An effective hole mass of 0.86 mₑ, to within 0.05 mₑ, is sought among 11 crystals of space group Amm2. One candidate at a time is calculated with PBE in SIESTA. Structural relaxation was carried out in advance with r2SCAN. The table below lists the candidates together with their minimum direct gap, as obtained in earlier calculations.

```
candidate,minimum direct gap (eV)
CsScHf2O6,3.663
KHf2BiO6,3.902
Hf2SnPbO6,2.445
Ba2ScTaO6,1.653
RbScHf2O6,3.619
ScTaGe2O6,3.072
ScTaSn2O6,2.508
NaScHf2O6,3.591
NaLaZr2O6,3.628
ScTaPb2O6,2.890
KLaHf2O6,3.729
```

Earlier results for crystals of space group Amm2 show that a larger minimum direct gap mostly goes with a larger effective hole mass. This is used to guide the choice of candidates.

For CsScHf2O6, the first candidate, an effective hole mass of 1.86 mₑ is calculated.

Since the result is too high, a smaller minimum direct gap is required. The candidate Hf2SnPbO6 (2.445 eV) gives 0.59 mₑ.

By a straight line through the last two points, the target lies near a minimum direct gap of 2.704 eV. ScTaPb2O6, with 2.890 eV, comes closest and gives 0.60 mₑ.

The value falls short of the target. Next, ScTaGe2O6 is chosen for its larger minimum direct gap (3.072 eV), and 0.84 mₑ is obtained.

The crystal looked for is thus identified, its result matching the target of 0.86 mₑ.